The search concerned 12 crystals of space group I4mm that contain selenium. A density of states near the Fermi level of 0.56 states/eV per atom, with a tolerance of 0.02 states/eV per atom, was to be found, and the candidates were calculated one at a time at the PBEsol level with Quantum ESPRESSO 7.5. The mean atomic mass was available for every candidate in advance and is tabulated below.

| candidate | mean atomic mass (u) |
|---|---|
| Cd4PbSe2S3 | 91 |
| Ni6SiSe2 | 60 |
| Cd5TeSe2S2 | 91 |
| TaVSe5 | 90 |
| TaSbSe5 | 100 |
| CuGe4Te2Se3 | 85 |
| VMoSe5 | 77 |
| TaNbSe5 | 96 |
| Hg4PbSe2S3 | 126 |
| BaBiSe2Br | 117 |
| Ni6SbSe2 | 70 |
| SnPbSeO2 | 87 |

For crystals of space group I4mm that contain selenium, it was found earlier that the density of states near the Fermi level is mostly lower where the mean atomic mass is higher. This trend is used in selecting candidates.

The search was started with Cd5TeSe2S2. Its density of states near the Fermi level was found to be 0.14 states/eV per atom.

The value falls short of the target. Accordingly, Ni6SiSe2, whose mean atomic mass is lower at 60 u, was calculated next and yielded 0.56 states/eV per atom.

The target of 0.56 states/eV per atom is thus met within the tolerance, and the search is concluded after two runs.